Which of these 9 crystals that contain oxygen reaches a minimum direct gap of 1.9 eV, within 0.1 eV? We find out by running PBE in Quantum ESPRESSO on one candidate after another. The table lists the formation energy of each candidate, as known from earlier calculations.

| candidate | structure | formation energy (eV/atom) |
|---|---|---|
| Ba2HfSi2O8 | P4bm | −3.09 |
| Ca2TaAlO6 | P4/mmm | −2.98 |
| HfAl2PbO6 | Imm2 | −2.58 |
| LiAlO2 | P4_12_12 | −2.72 |
| MgHf2ZnO6 | R3 | −2.90 |
| TiGe3O8 | C2/m | −1.93 |
| Y2TaBiO7 | Imma | −2.80 |
| MgZn6O7 | Imm2 | −1.58 |
| LuAl3O6 | R-3 | −3.06 |

Among crystals that contain oxygen, a higher formation energy mostly goes with a smaller minimum direct gap, according to earlier results. That helps us pick the next candidate.

The first candidate, Ba2HfSi2O8, comes out at 4.5 eV. The value is too high. Going to a higher formation energy, the next candidate is TiGe3O8 at −1.93 eV/atom, giving 1.9 eV. That matches 1.9 eV within the tolerance, so this crystal is our answer.